This section looks for the share of Ga replaced by In at which the volume per atom of Ga4SbAs2P (Pm) comes to 26.24 Å³ (to within 0.30 Å³). The calculations use PBEsol in VASP 6.6.1. A run may be requested at 0, 25, 50, 75 and 100 %, but not at any other setting.

We begin at 100 %, which gives 29.05 Å³. With the first setting already at the limit of the range and its result too high, every remaining candidate lies on one side. Next in line is 50 %, with a result of 26.14 Å³. This is within the tolerance of the target, and the search is complete. An interpolation between the runs puts the point of exactly 26.24 Å³ at roughly 51.7 %.